Among 14 crystals of space group Pm, we look for one with a minimum direct gap of 1.065 eV, to within 0.040 eV. Candidates are calculated one after another with r2SCAN+D3(BJ) in VASP 6.6.1. The volume per atom of every candidate is already known from earlier calculations. The table lists these values.

\begin{tabular}{lr}
\hline
candidate & volume per atom (Å³) \\
\hline
Sb4Te3Se3 & 29.9 \\
Sc2BiSbTe6 & 31.6 \\
GaIn3Se2S2 & 26.7 \\
Sb4Se3S3 & 26.0 \\
ZrTiP2Cl2 & 22.0 \\
Mo2TeSe2S & 21.0 \\
Al2Ga6Te3Se3S2 & 26.0 \\
InBi2SbTe6 & 33.5 \\
Mg2CdSn5O8 & 16.9 \\
Mo4Se7S & 20.1 \\
HfPt3Se5S3 & 21.5 \\
Bi2Sb2Te5Se & 33.0 \\
W3MoTe2S6 & 20.0 \\
PtSnSe3S & 22.8 \\
\hline
\end{tabular}

Among crystals of space group Pm, a larger volume per atom mostly goes with a smaller minimum direct gap, as earlier results show. The search uses this to pick candidates.

1. First comes HfPt3Se5S3, whose minimum direct gap is 0.874 eV.
2. This is too low, so the next candidate has a smaller volume per atom: W3MoTe2S6, at 20.0 Å³. It gives 1.480 eV.
3. From a straight line through the two latest results, the target lies at a volume per atom of roughly 21.0 Å³. We take Mo2TeSe2S, with 21.0 Å³, and obtain 1.089 eV.

That meets the tolerance. The search ends here after three runs.